A worked search: matching a target minimum direct gap among crystals that contain aluminium

The task is to pick, from 9 crystals that contain aluminium, the one whose minimum direct gap is 4.6 eV within 0.1 eV. We work through the candidates one by one, using G0W0@PBE in VASP 6.6.1. The geometry of each crystal comes from an earlier relaxation with r2SCAN, a separate method.

The table below gives the mean atomic mass of each candidate, which we know beforehand.

\begin{tabular}{lr}
\hline
candidate & mean atomic mass (u) \\
\hline
YAlN2 (P3m1) & 36 \\
AlGa2SbAs2 (Imm2) & 73 \\
La2AlInO6 (R-3) & 52 \\
AlGaIn2P4 (Cm) & 56 \\
AlBN2 (P-4m2) & 16 \\
GaAlAs2 (R3m) & 62 \\
GaAlAs2 (P3m1) & 62 \\
AlInSbP (Pmm2) & 74 \\
Al3InSbP3 (Pmm2) & 51 \\
\hline
\end{tabular}

A useful pattern from earlier results: among crystals that contain aluminium, a higher mean atomic mass mostly comes with a smaller minimum direct gap. We will use this as a guide.

1. Starting with Al3InSbP3, we get a minimum direct gap of 1.6 eV.
2. We are below the target, so we go to AlBN2, whose mean atomic mass of 16 u is lower. This gives 4.6 eV.

We are now close enough to the target of 4.6 eV, and this crystal is the one we wanted.